The question is which of 15 crystals that contain hafnium reaches a mean nearest-neighbour distance of 2.16 Å, with a tolerance of 0.02 Å. PBE calculations in VASP test one candidate at a time. The table gives the mean atomic mass, already known, for every candidate.

| candidate | mean atomic mass (u) |
|---|---|
| Hf3Al2Pb3C2 (P-4m2) | 124 |
| HfTiSnPbO6 (F-43m) | 65 |
| ZrHfO4 (P2_12_12) | 56 |
| HfTa3Si8 (Amm2) | 79 |
| HfW2N3 (P2/m) | 98 |
| HfSiGe4N8 (C2/m) | 44 |
| HfSn2Pb3O9 (P4/mmm) | 79 |
| Li2HfWO6 (R3) | 47 |
| ZrHf3S8 (Pmm2) | 74 |
| HfPtGe (half-Heusler) | 149 |
| Y2Hf2InN5 (R-3m) | 72 |
| HfNi2SnO6 (R3) | 51 |
| HfPdSi (Pnma) | 104 |
| Sr3Hf3Al2C2 (P-4m2) | 88 |
| HfCo2MoSi2 (Pmn2_1) | 75 |

Earlier results for crystals that contain hafnium show that those with a higher mean atomic mass mostly have a larger mean nearest-neighbour distance, and this guides the choice.

The search starts with Y2Hf2InN5, which gives 2.35 Å.

That lies above the target. Choosing a lower mean atomic mass leads to HfNi2SnO6, at 51 u, which gives 2.06 Å.

The last two results, joined by a straight line, suggest a mean atomic mass of about 58 u. Among the remaining crystals, ZrHfO4 at 56 u is closest. It gives 2.05 Å.

Against expectation, the value for ZrHfO4 moves off target. Other factors besides mean atomic mass play a part, and the search goes on. Since the value is too low, HfTiSnPbO6 follows, with its higher mean atomic mass of 65 u. The result is 2.16 Å.

This crystal meets the target within the tolerance, which ends the search.